A minimum direct gap of 1.670 eV, within 0.200 eV, is the target of this search among 11 crystals of three elements. For each candidate, the minimum direct gap is obtained from a separate HSE06@PBE calculation in GPAW 26.7.0. Relaxed structures from r2SCAN served as input for the calculations reported here.

Known values of the mean atomic mass for the candidates are collected in the table below.

| candidate | structure | mean atomic mass (u) |
|---|---|---|
| TaRhO4 | I4_1md | 58.0 |
| SnPbO3 | cubic perovskite | 74.8 |
| Cd5SeS4 | Imm2 | 76.9 |
| Mg2PCl | P-6m2 | 28.8 |
| Zn2HgS3 | P3m1 | 71.3 |
| TaNO | P2_1/c | 70.3 |
| Zr3Ge3N8 | C2 | 43.1 |
| B3AsP2 | Imm2 | 28.2 |
| NaPF4 | R-3m | 21.7 |
| ZnBe2Cl6 | C222 | 32.9 |
| BPO4 | I-4 | 17.6 |

For crystals of three elements, it is known from earlier results that a higher mean atomic mass is mostly accompanied by a smaller minimum direct gap. This trend is used to select the next candidate.

As the first candidate, TaNO is calculated, and its minimum direct gap comes out as 3.530 eV.

A higher mean atomic mass is sought in the next candidate because the last result lies above the target. This leads to Cd5SeS4, with 76.9 u, which gives 1.707 eV.

This is within the tolerance around the target of 1.670 eV, so this crystal is the one sought. The search is ended after two runs.